The share of Ge replaced by C giving a Young's modulus of 172 GPa ± 7 GPa for Si5Ge3 (P-43m) is sought. Runs are made with PET-OMAD-S in UPET. Calculations can be carried out at 0, 33.3, 66.7 and 100 % and at no other settings.

A first run at 0 % gives 118 GPa. The first run was made at an end of the available range and gave a value that was too low, so only settings on one side remain. 33.3 % was run next and gave 128 GPa. Further in the same direction, at 100 %, a value of 262 GPa is found. The last two runs, joined by a straight line, put the target near 55 %. At 66.7 %, the nearest available setting, 174 GPa is obtained. This falls within the tolerance, so no further settings were tried.